This search covers 10 crystals of space group I4/mcm. It looks for a band gap of 4.03 eV, within 0.20 eV. Each run is an MS2 calculation in VASP for a single candidate. Structures were not relaxed in this step. They had been relaxed beforehand with PBE.

The mean atomic mass is available for all candidates. The table shows it.

\begin{tabular}{lr}
\hline
candidate & mean atomic mass (u) \\
\hline
KAuF4 & 52.0 \\
SrSnO3 & 50.9 \\
Ta2Si & 130.0 \\
YAlO3 & 32.8 \\
SrZrO3 & 45.4 \\
Ta2Ni & 140.2 \\
LaAlO3 & 42.8 \\
Ba5Si3 & 96.4 \\
NaAuF4 & 49.3 \\
ScAlO3 & 24.0 \\
\hline
\end{tabular}

Earlier results cover crystals of space group I4/mcm. Within this group, the band gap is mostly smaller when the mean atomic mass is higher. This trend guides the next choice.

The first calculation is for SrSnO3. The result is 1.88 eV. The last result is too low. A crystal with a lower mean atomic mass is next. This is YAlO3, with a mean atomic mass of 32.8 u. It gives 3.98 eV. This crystal matches the target of 4.03 eV. The search is complete after two runs.